# A target minimum direct gap among crystals that contain cadmium

Among 16 crystals that contain cadmium, we look for one with a minimum direct gap of 2.0 eV within 0.1 eV, calculating the minimum direct gap with rev-vdW-DF2 in CP2K 2026.2 for one candidate at a time. A relaxation with PBEsol provides the crystal structures used here. The mean atomic mass of each candidate is already known and appears in the following table.

| candidate | structure | mean atomic mass (u) |
|---|---|---|
| Li2CdSnS4 | Pmn2_1 | 46.7 |
| Cd5TeSe2S2 | Imm2 | 91.2 |
| Cd2SeS | R3m | 84.0 |
| Cd2Pb2SeS3 | P3m1 | 101.8 |
| ZnCd2Se3 | P3m1 | 87.9 |
| Mg2Zn3CdO6 | P3m1 | 37.8 |
| ZnCd2SeS2 | I-4m2 | 72.2 |
| CdTiO3 | R-3 | 41.7 |
| ZnCdSeS | R3m | 72.2 |
| Zn3CdHgS5 | R3m | 66.9 |
| Cd3Pb2SeS4 | Imm2 | 95.9 |
| ZnCd2F6 | Immm | 44.9 |
| Mg2Cd3SeS4 | Imm2 | 59.3 |
| CdPb3Te2Se2 | R3m | 143.4 |
| CdZnS2 | P6_3mc | 60.5 |
| Zn5Cd2Te6S | R3m | 96.4 |

The choice follows a trend from earlier results for crystals that contain cadmium: where the mean atomic mass is higher, the minimum direct gap is mostly smaller. Our first calculation, for CdTiO3, gives a minimum direct gap of 3.1 eV. To bring the result down, we take a crystal with a higher mean atomic mass, namely ZnCd2SeS2 at 72.2 u. Its result is 0.9 eV. A linear estimate from the last two results places the target near a mean atomic mass of 57.0 u. The nearest remaining candidate is Mg2Cd3SeS4 (59.3 u), which yields 0.8 eV. Contrary to the rule of thumb, Mg2Cd3SeS4 takes the result further from the target, which shows that the mean atomic mass is not all that counts. To bring the result up, we take a crystal with a lower mean atomic mass, namely ZnCd2F6 at 44.9 u. Its result is 3.2 eV. Drawing a straight line through the two latest results, we expect the target at a mean atomic mass of about 52.1 u. We take Li2CdSnS4, at 46.7 u the closest left, and obtain 2.0 eV. The value lies within the tolerance, so this is the crystal in question and no further candidates need checking.